## Screening films with (11-20) faces for a given net spin moment per atom

The goal is a crystal with a net spin moment per atom of 1.77 μB. A deviation of up to 0.07 μB is accepted. There are 14 films with (11-20) faces to choose from. We calculate them one by one with PBE in VASP 6.6.1. Earlier calculations provide the mean nearest-neighbour distance for each candidate, as listed in the table.

```
candidate,crystal structure,film,mean nearest-neighbour distance (Å)
CoRh(11-20),R-3m,4.0 Å,2.434
CrAuS2(11-20),R-3m,7.1 Å,2.311
EuAl2Si2(11-20),P-3m1,6.3 Å,2.598
EuMnO2(11-20),R-3m,3.4 Å,2.053
Co2Rh(11-20),CdI2 type,5.2 Å,2.420
CoAg(11-20),R-3m,8.1 Å,2.506
CoPd(11-20),R-3m,5.4 Å,2.468
MgNiO2(11-20),R-3m,6.0 Å,2.010
TiNbN2(11-20),P-6m2,5.9 Å,2.051
NiPt(11-20),R-3m,5.4 Å,2.527
MnCrTe2(11-20),P-3m1,4.2 Å,2.735
PrCuO2(11-20),R-3m,3.7 Å,1.905
KNdO2(11-20),R-3m,5.4 Å,2.384
NiAs2O6(11-20),P-31m,4.9 Å,1.805
```

The choice follows a trend seen in earlier results for films with (11-20) faces. Those with a larger mean nearest-neighbour distance mostly have a larger net spin moment per atom.

For CoAg(11-20), the first candidate, the net spin moment per atom is 0.87 μB. Since the result is too low, MnCrTe2(11-20) comes next. Its mean nearest-neighbour distance of 2.735 Å is larger. The calculation gives 2.03 μB. A linear estimate from the last two results points to a mean nearest-neighbour distance near 2.684 Å. The closest remaining candidate is EuAl2Si2(11-20) (2.598 Å). Its result is 1.40 μB. No crystal was found. The window for the mean nearest-neighbour distance was 2.598 Å to 2.735 Å. This window follows from the data and from the rule behind the search. None of the untried candidates falls inside it. The closest result was 2.03 μB, for MnCrTe2(11-20).